## Search for a target band gap among crystals of space group Cmc2_1

We looked for a band gap of 1.519 eV, within 0.100 eV, among 11 crystals of space group Cmc2_1. One candidate at a time was calculated with PBE in CP2K.

Previous calculations give the mean nearest-neighbour distance of all candidates. They are summarised in the table that follows.

```
candidate  mean nearest-neighbour distance (Å)
ZrSiO4                                  1.6897
BaCa2Sb2                                3.2300
Rb2S3                                   2.6073
Hf2N2O                                  1.9747
TaBiO4                                  2.0257
Si3GeC2                                 1.9817
SiGe3Sn2                                2.5203
Si2P2O                                  1.8980
BaCa2P2                                 2.9503
Ti2SeN2                                 2.0156
BaCa2As2                                3.0345
```

The search is guided by a trend seen in earlier results for crystals of space group Cmc2_1. In these, a larger mean nearest-neighbour distance is mostly accompanied by a smaller band gap.

1. We started with Si3GeC2, which gave 0.000 eV.
2. The last result fell short of the target. We therefore moved to a smaller mean nearest-neighbour distance and calculated ZrSiO4 (1.6897 Å), obtaining 4.974 eV.
3. From the last two results, a linear estimate puts the target at a mean nearest-neighbour distance of roughly 1.8925 Å. Among those left, Si2P2O is nearest with 1.8980 Å. It yielded 1.530 eV.

It is therefore the crystal that was looked for. The search required three runs.